### Selecting from indium vacancies in crystals that contain phosphorus by defect formation energy

We search 11 indium vacancies in crystals that contain phosphorus for one with a defect formation energy of 1.28 eV to within 0.10 eV, running PET-OMat-S+D3(BJ) calculations in UPET 0.3.1 one candidate at a time.

From earlier calculations we already know the outward shift of the neighbours of each candidate:

\begin{tabular}{lrrr}
\hline
candidate & crystal structure & defect & mean outward shift of neighbours (Å) \\
\hline
Ga2InAsP2 & Cm & In vacancy, cell of 35 atoms & -0.32 \\
Al3InP4 & P3m1 & In vacancy, cell of 31 atoms & -0.38 \\
AlIn3Sb2P2 & R3m & In vacancy (next to 1 P and 3 Sb), cell of 31 atoms & -0.52 \\
AlGaInP3 & C2 & In vacancy (site 2 of 2), cell of 35 atoms & 0.18 \\
InCuSn2P4 & I-4 & In vacancy, cell of 31 atoms & -0.36 \\
Ga3InP4 & R3m & In vacancy, cell of 31 atoms & -0.37 \\
In2AsP & P3m1 & In vacancy (next to 1 As and 3 P), cell of 35 atoms & -0.33 \\
GaIn2P3 & P3m1 & In vacancy (site 1 of 2), cell of 23 atoms & -0.25 \\
InP & wurtzite & In vacancy, cell of 35 atoms & -0.34 \\
In5SbAs2P2 & R3m & In vacancy (site 5 of 5), cell of 29 atoms & -0.56 \\
Ga3In3As5P & P3m1 & In vacancy (site 3 of 3), cell of 35 atoms & -0.47 \\
\hline
\end{tabular}

Among indium vacancies in crystals that contain phosphorus, a larger outward shift of the neighbours has mostly gone with a higher defect formation energy in earlier results, which helps us decide what to try. First up is the In vacancy in GaIn2P3. Its defect formation energy is 4.04 eV. That is too high, so the next candidate should have a smaller outward shift of the neighbours: the In vacancy in In5SbAs2P2, with −0.56 Å. It gives 1.30 eV. That lies close enough to 1.28 eV, so this is the crystal the search was meant to find.